At what pressure does the volume per atom of LiInO (C2/m) come to 16.8 Å³, within 0.1 Å³? Calculations with PET-OMat-S in UPET will settle this. It is worth stating the constraint explicitly: the only settings available for runs are 0, 2, 4 and 8 GPa.

The first run, at 2 GPa, gives 16.2 Å³.

The value so far is too low. Since pressure lowers the volume per atom, the next setting should lie on the side this indicates, and so we take 0 GPa, which gives 16.8 Å³.

This result is within the tolerance, so the search is finished.